### A target density among crystals that contain vanadium

Problem: which of 15 crystals that contain vanadium has a density of 3.4 g/cm³, within 0.2 g/cm³? The density is calculated with PBE in VASP, one candidate at a time. For each candidate, the mean atomic mass is already available:

| candidate | structure | mean atomic mass (u) |
|---|---|---|
| Li2ScVRh4 | R-3m | 65 |
| VCrMo4N6 | P3m1 | 48 |
| Zr2VN3 | I4/mmm | 46 |
| Zr2VRu3Si3 | Amm2 | 69 |
| Sr2TiVO6 | P4/mmm | 37 |
| CaV2C2 | P4mm | 33 |
| V8Al2C3N3 | P3m1 | 34 |
| ScVW | Imma | 93 |
| Rb4VS4 | P-43m | 58 |
| V3GaO6 | R3 | 32 |
| VSn3O8 | Immm | 45 |
| VCo2Sn | Heusler | 72 |
| VNiMo2Si2 | Pmma | 60 |
| Ti2VSi5Ge | I4mm | 40 |
| VSi | Amm2 | 40 |

For crystals that contain vanadium, earlier results indicate that the density is mostly higher where the mean atomic mass is higher. The choice of candidates follows this trend. For Li2ScVRh4, the first candidate, the calculated density is 7.8 g/cm³. Too high, so a lower mean atomic mass is chosen: V3GaO6, at 32 u. Result: 2.5 g/cm³. Linear estimate: mean atomic mass about 38 u. Nearest remaining candidate: Sr2TiVO6, 37 u. Result: 5.2 g/cm³. The linear estimate from the last two results is a mean atomic mass of about 34 u. The closest remaining candidate is V8Al2C3N3, at 34 u, which gives 5.3 g/cm³. The result for V8Al2C3N3 moved away from the target, against the rule of thumb. The mean atomic mass is therefore not all that counts. The search continues. Since the value exceeds the target, we move to a lower mean atomic mass and take CaV2C2, whose mean atomic mass is 33 u. The result is 3.5 g/cm³. This crystal meets the target 3.4 g/cm³ within the tolerance, so it is the one sought. The search ends after five runs.